The task is to find the share of Se replaced by Te at which the density of AlCuSeS (P-4) reaches 4.37 g/cm³, within 0.02 g/cm³. Each run is a PBEsol calculation in VASP. The workflow accepts 0, 25, 50, 75 and 100 % as settings and no others.

At 50 %, the first run yields 4.49 g/cm³. Too high, but a single run cannot show which way to move. The second run, at 100 %, yields 4.68 g/cm³. A straight line through the last two runs reaches the target at about 18 %. The nearest available setting is 25 %, which gives 4.38 g/cm³. With this result inside the tolerance, the workflow finishes after three runs.